Finding the biaxial strain in the (110) plane at which LaTe (rock salt) reaches the wanted volume per atom

The task was to find, by calculation with r2SCAN in VASP, the biaxial strain in the (110) plane at which LaTe (rock salt) has a volume per atom of 33.95 Å³ within 0.05 Å³. I should say that runs are possible at -1.5, -0.75, 0, +0.75 and +1.5 % and at nothing in between.

The first setting tried was +1.5 %, and it gave 34.73 Å³.

Up to now the value is too high. It is known that stretching a crystal usually gives it more volume. Following that, the search moves on to 0 %, where the result is 34.19 Å³.

Drawing a straight line through the last two results puts the target at roughly -0.67 %. The closest setting I could use was -0.75 %, and it gave 33.92 Å³.

This result is close enough to 33.95 Å³, so no further runs are needed. The search took three runs in total.